Search over biaxial strain in the (001) plane for a target in-plane stress in Fe2OF3 (Cmcm)

Calculations with PBE in VASP 6.6.1 determine at which biaxial strain in the (001) plane the in-plane stress of Fe2OF3 (Cmcm) comes to 0.7 GPa within 0.1 GPa. The available settings are limited to -1, -0.5, +0.5 and +1 %.

We start at +1 % and obtain 1.4 GPa. So far the result is too high. From physics, more stretching needs more tensile stress. This points to +0.5 %, and the run gives 0.7 GPa. The result meets the target of 0.7 GPa within the tolerance, so the search stops after two runs.